Which of 10 crystals that contain silicon reaches a longitudinal speed of sound of 6.8 km/s, within 0.2 km/s, is settled by calculation. With PET-MAD-S 1.6 in UPET, the candidates are treated one at a time.

The table below gives the mean atomic mass of each candidate, which is known beforehand.

```json
[
  {"candidate": "TiSi (Cmmm)", "mean atomic mass (u)": 38},
  {"candidate": "HfSi3Ge2C2 (Cmm2)", "mean atomic mass (u)": 54},
  {"candidate": "Si11Sn5 (Pm)", "mean atomic mass (u)": 56},
  {"candidate": "NaLiSi4N6 (Cm)", "mean atomic mass (u)": 19},
  {"candidate": "SiC3N4 (Pm)", "mean atomic mass (u)": 15},
  {"candidate": "AgSi4 (Fmmm)", "mean atomic mass (u)": 44},
  {"candidate": "Si8Ge6SnPb5 (Pm)", "mean atomic mass (u)": 91},
  {"candidate": "HfNbSiC (R3m)", "mean atomic mass (u)": 78},
  {"candidate": "InSi2SbO8 (I-4m2)", "mean atomic mass (u)": 35},
  {"candidate": "Mg2SiGeN4 (Pc)", "mean atomic mass (u)": 26}
]
```

Earlier results for crystals that contain silicon show that those with a higher mean atomic mass mostly have a lower longitudinal speed of sound. This guides the choice of the next candidate. Starting with InSi2SbO8, we find a longitudinal speed of sound of 7.8 km/s. This is too high, so the next candidate should have a higher mean atomic mass: TiSi, with a mean atomic mass of 38 u. It gives 6.9 km/s. The result meets the target of 6.8 km/s within the tolerance, and this crystal is the one sought.